### A target maximum zone-centre phonon frequency without LO shift among crystals of four elements

I have 16 crystals of four elements to choose from and want one with a maximum zone-centre phonon frequency without LO shift of 272 cm⁻¹, within 20 cm⁻¹. The maximum zone-centre phonon frequency without LO shift is calculated with SevenNet-l3i5 in SevenNet 0.13.0, candidate by candidate.

The table shows the bulk modulus of the candidates, taken from earlier calculations.

```
candidate    structure  bulk modulus (GPa)
AlInCu2O4         P2/m               150.0
ZnCdCuO3          P3m1               113.3
TaNb5Al4Mo6         C2               183.8
In3AuAs3P         Amm2                49.7
TiFeNi3Pd3       P-4m2               180.2
ZrTiNb2N4         P4mm               233.6
Al7SbAs2P4          Cm                69.8
In3WMo2O12        C2/m               172.2
Li2TaNbSe6          R3                38.1
Y2AlRe2Sb         Amm2               127.0
Ga6InSb5P2         R3m                42.8
ZnCd5Se5S           Pm                47.0
ZrSn2PbO6       P4/mmm               139.1
GaHgSbTe           R3m                31.4
CrWCN             P3m1               384.8
HfVCN           P4/mmm               301.3
```

For crystals of four elements, earlier results suggest that the maximum zone-centre phonon frequency without LO shift is mostly higher where the bulk modulus is higher. I let this guide the search.

First I calculate ZrSn2PbO6, which gives 743 cm⁻¹.

Since the value is too high, I choose a crystal with a lower bulk modulus, namely GaHgSbTe at 31.4 GPa. Its result is 161 cm⁻¹.

From the last two results, a straight line suggests a bulk modulus near 51.9 GPa. I take In3AuAs3P, the nearest of those left at 49.7 GPa, and obtain 286 cm⁻¹.

This is the crystal I was looking for, so the search ends here.